Calculations with PBE in Quantum ESPRESSO 7.5 were used to find the biaxial strain in the (001) plane at which Hf2CN (C2) has a mean nearest-neighbour distance of 2.2865 Å, within 0.0010 Å. Runs can only be carried out at the following settings: 0, +0.75, +1.5 and +2.25 %.

First, a run at +0.75 % was made, giving 2.2932 Å. It is known that stretching a crystal usually moves its atoms apart. With the current value too high, the search was therefore moved to 0 %, where 2.2859 Å was found.

The target of 2.2865 Å is met within the tolerance, so no further runs were needed. Exactly 2.2865 Å would be obtained at about +0.062 %, as estimated by interpolation between the runs.